Which of 8 crystals of space group P4/nmm has a heat capacity at 300 K of 23.74 J/(K·mol of atoms), within 0.20 J/(K·mol of atoms)? I calculate the heat capacity at 300 K candidate by candidate with PET-OMAD-S in UPET. Before starting, I collect the known volume per atom of each candidate from earlier calculations in a table.

| candidate | volume per atom (Å³) |
|---|---|
| NaLiS | 17.25 |
| SrHCl | 18.77 |
| ZrSiS | 16.56 |
| KCdBi | 32.82 |
| BaZnAsF | 20.84 |
| TaSiBi | 19.21 |
| SrZnAsF | 18.65 |
| VRuN | 10.21 |

For crystals of space group P4/nmm, earlier results show the volume per atom and the heat capacity at 300 K mostly rising together: a larger volume per atom, a higher heat capacity at 300 K. I choose the candidates with this in mind.

1. My first calculation is for SrZnAsF. It gives 24.28 J/(K·mol of atoms).
2. Too high. The next candidate has a smaller volume per atom: ZrSiS (16.56 Å³). The result is 22.17 J/(K·mol of atoms).
3. Too low. The next candidate has a larger volume per atom: NaLiS (17.25 Å³). The result is 22.96 J/(K·mol of atoms).

Search closed without a match. From the results so far and the rule that guided the search, the wanted crystal should have a volume per atom between 17.25 Å³ and 18.65 Å³, but none of the untried candidates falls in that range. The closest result was that of SrZnAsF, at 24.28 J/(K·mol of atoms).